The task is to pick from 11 crystals that contain gold one whose density is 7.8 g/cm³, to within 0.2 g/cm³. I run PBE calculations in VASP for one candidate after another. I use the known mean atomic mass of the candidates, given in the following table.

```
candidate,structure,mean atomic mass (u)
KAu2,P6_3/mmc,144.35
AuSe2,Pnnm,118.30
AuSbSe2,C2/m,119.17
LaAlGaAu3,P2/m,137.75
InAuSn,I4mm,143.50
AuPt7,Fm-3m,195.32
GaAuSeS,I2_12_12_1,94.43
Zr2AuSbO6,P4/mmm,59.72
Li7AuO4,R-3m,25.80
KAuBr2,P-3m1,98.97
ScAuGe,P4_222,104.85
```

Earlier results for crystals that contain gold show that those with a higher mean atomic mass mostly have a higher density. I use this to choose the next candidate. My first choice is AuPt7, which gives 20.5 g/cm³. To bring the value down I need a lower mean atomic mass, so I calculate Zr2AuSbO6 (59.72 u) and find 7.1 g/cm³. The value is too low, so the next candidate is GaAuSeS, with a higher mean atomic mass of 94.43 u. It yields 6.7 g/cm³. This is against the rule of thumb: GaAuSeS lies further from the target. Other factors besides the mean atomic mass matter, so I keep searching. Since that falls short, I pick ScAuGe, with the higher mean atomic mass of 104.85 u. Its result is 7.9 g/cm³. This is the crystal I was looking for, found after four runs.